We want the pressure at which the minimum direct gap of H5C9SClO (P-1) reaches 1.37 eV, within 0.01 eV. r2SCAN+D3(BJ) calculations in the unnamed code answer this. The runs exist for 0, 0.5, 1 and 2 GPa, and for no other settings.

We start at 2 GPa. The result is 1.34 eV.

With the first run placed at the extreme end of the range and its result too low, the search could only move in one direction. 0.5 GPa was therefore tried next, giving 1.40 eV.

The linear estimate from the last two runs is about 1.25 GPa. The nearest setting we can use is 1 GPa. The result is 1.37 eV.

We are within the tolerance now, and the search stops after three runs.